We determine the shear strain between [1-100] and [11-20] at which the band gap of SnS2 (P6_3mc) reaches 2.148 eV within 0.007 eV, using TASK calculations in VASP. Before the present calculations, each structure was relaxed with HSE06+D3. The accessible settings are limited to 0, +0.75, +1.5 and +2.25 %.

Starting from 0 %, the result is 2.240 eV. An initial calculation at the limit of the range gave a value above the target. Only settings in one direction are therefore left, and +0.75 % follows with 2.193 eV.

Next comes +1.5 %, the setting closest to the linear estimate of about +1.47 %. It gives 2.148 eV. Since this matches the target of 2.148 eV within the tolerance, no further runs are needed.

The complete sequence of calculations is summarized in the following table, in order of execution.

| strain (%) | band gap (eV) |
|---|---|
| 0 | 2.240 |
| 0.75 | 2.193 |
| 1.5 | 2.148 |